To settle which biaxial strain in the (001) plane yields a density of 9.681 g/cm³ for LuH2 (fluorite), within 0.020 g/cm³, a series of r2SCAN calculations was run in GPAW 26.7.0. Because runs can only be performed at -3, -2, -1 and 0 %, the question comes down to choosing among these settings.

Starting at 0 %, the calculation returns 9.459 g/cm³. So far the result is too low. Physics offers a guide here: stretching a crystal usually lowers its density. Following that hint, the next run uses -1 % and yields 9.566 g/cm³. On a linear estimate, the target lies at about -2.1 %. The nearest setting that can be used is -2 %, and it gives 9.674 g/cm³. That falls inside the tolerance, which brings the search to a close.

Taken together, the calculations described so far appear in the following table in the order in which they were run.

```
strain (%),density (g/cm³)
0,9.459
-1,9.566
-2,9.674
```